For InP (zinc blende), the biaxial strain in the (001) plane is to be found at which the strain normal to the plane equals 1.124 % within 0.200 %. To this end, a series of calculations is performed in LAMMPS 22 Jul 2025 with Vashishta. Runs were possible at -2, -1, +1 and +2 % only, and the discussion below is confined to these settings.

At +1 %, the initial calculation yields a value of -1.124 %. At -1 %, the calculation gives 1.123 %. This setting was selected because the preceding value was too low and because a crystal that is stretched in a plane usually gets thinner across it. The result agrees with the target of 1.124 % to within the tolerance, so no further runs are required.